# Searching among crystals that contain platinum for a target density of states near the Fermi level

The task is to find, among 10 crystals that contain platinum, a crystal with a density of states near the Fermi level of 0.289 states/eV per atom, within 0.040 states/eV per atom. Candidates are calculated one after another with PBEsol in CP2K. The geometries entering these calculations come from an earlier relaxation with r2SCAN.

The table below lists the candidates together with their mean atomic mass, which is already known.

| candidate | structure | mean atomic mass (u) |
|---|---|---|
| InPt3 | Cu3Au type | 175.01 |
| Al3NiPt | P3m1 | 66.94 |
| Al4NiPt2Ru | Cmmm | 82.23 |
| NiPtSi2 | Pmn2_1 | 77.49 |
| InHgPt | P3m1 | 170.16 |
| PtRu | WC type | 148.07 |
| Pt5Rh | P4/mmm | 179.72 |
| PtRu2 | P-62m | 132.41 |
| Al4CoPtRu2 | P4/mmm | 70.51 |
| CoNi2PtSi4 | Pm | 60.47 |

Among crystals that contain platinum, a higher mean atomic mass has mostly been found together with a higher density of states near the Fermi level in earlier results. The search makes use of this. The calculation for InHgPt, the first candidate, yields 0.393 states/eV per atom. The result exceeds the target. The next candidate therefore has a lower mean atomic mass: PtRu2 (132.41 u), which gives 1.184 states/eV per atom. The calculation for PtRu2 does not follow the rule of thumb, since it moved away from the target. The mean atomic mass alone is therefore not decisive, and the search continues. Since the value lies above the target, CoNi2PtSi4 follows, with its lower mean atomic mass of 60.47 u. It yields 0.281 states/eV per atom. This agrees with the target of 0.289 states/eV per atom within the tolerance, which identifies the crystal sought after three runs.